Let me now determine at which thickness of a film with (100) faces the net spin moment per atom of NaMnP (P4/nmm) equals 0.68 μB to within 0.01 μB. I calculate it with PBE, running GPAW. Keep in mind that the only settings I am able to compute are 3.8, 5.6, 7.5 and 9.4 Å.

To start, I take 5.6 Å and get 0.78 μB. Too high, then. I do not yet know which way to move, so I try 3.8 Å, which gives 0.90 μB.

The value moved the wrong way. I try 7.5 Å, on the opposite side, and obtain 0.68 μB. This is near enough to 0.68 μB, and the search is finished.

The table below lists all the runs I have just described, in the order in which I made them.

```
thickness (Å)  net moment per atom (μB)
5.6                                0.78
3.8                                0.90
7.5                                0.68
```